# Finding the biaxial strain in its plane that gives GeSnBi4Se8 (single layer) a chosen mean nearest-neighbour distance

This search looks for the biaxial strain in its plane that gives GeSnBi4Se8 (single layer) a mean nearest-neighbour distance of 2.839 Å, to within 0.001 Å. Each run is an r2SCAN calculation in VASP 6.6.1. Runs can be made at 0, +0.5, +1 and +2 % only.

A first calculation at 0 % yields 2.826 Å.
The result so far was too low. Since stretching a crystal usually moves its atoms apart, the next run used +0.5 %. It gave 2.830 Å.
A linear estimate from the last two runs puts the target near +1.62 %. The closest setting is +2 %, which gives 2.840 Å.
The result lies within the tolerance. No further runs were needed.